The aim was to find the biaxial strain in the (001) plane that brings the density of CaTe (rock salt) to 4.64 g/cm³, within a tolerance of 0.01 g/cm³, on the basis of PBEsol calculations carried out in VASP. Runs can be carried out only at -3.6, -2.4, -1.2 and 0 %, with no intermediate settings.

We began at 0 %, which yields 4.46 g/cm³. So far the value is too low. It is known that stretching a crystal usually lowers its density, and the search therefore continues with -2.4 %, for which we obtain 4.64 g/cm³. This agrees with the target of 4.64 g/cm³ within the tolerance, and the search therefore ends here.